The aim here is to find the share of As replaced by P that gives K2NaAlAs2 (Ibam) a lattice parameter b of 14.9365 Å within 0.0200 Å. All calculations were done with PET-OMat-S in UPET. Only 0, 25, 50, 75 and 100 % can be used as settings.

I started at 100 %, which gives 14.7136 Å. The value from the first run, taken at an end of the range, was too low. The settings left to try all lie on the same side of it. Of these, 75 % is next, with a result of 14.8313 Å. Drawing a straight line through the two most recent results puts the target at roughly 53 %. The nearest setting I can use is 50 %. It gives 14.9380 Å. This falls within the tolerance, which ends the search after three runs.